This exercise finds the share of S replaced by Se giving PbSnS2 (single layer) a mean nearest-neighbour distance of 2.664 Å, within 0.006 Å. All runs are PET-MAD-S 1.6 calculations in UPET. Only the settings 0, 25, 50, 75 and 100 % are available for runs.

The search begins at 25 %, with a result of 2.635 Å. Too low, but a single point does not tell the direction. The second run, at 50 %, gives 2.667 Å. The deviation from the target of 2.664 Å is within the tolerance, so no further runs are needed. Interpolated between the runs, 2.664 Å corresponds to about 47.7 %.